We want the pressure at which SrPd2As2 (I4/mmm) has a mean nearest-neighbour distance of 2.628 Å, give or take 0.004 Å. To find it we run LDA calculations with Quantum ESPRESSO 7.5. We're limited here, because the only settings available for a run are 0, 2, 4 and 8 GPa.

Our opening run at 2 GPa yields 2.648 Å.

What we have so far is too high. Physics helps here: pressure usually brings the atoms closer together. Following that, the next setting is 4 GPa, and it gives 2.629 Å.

This lands close enough to 2.628 Å, so we are done after two runs.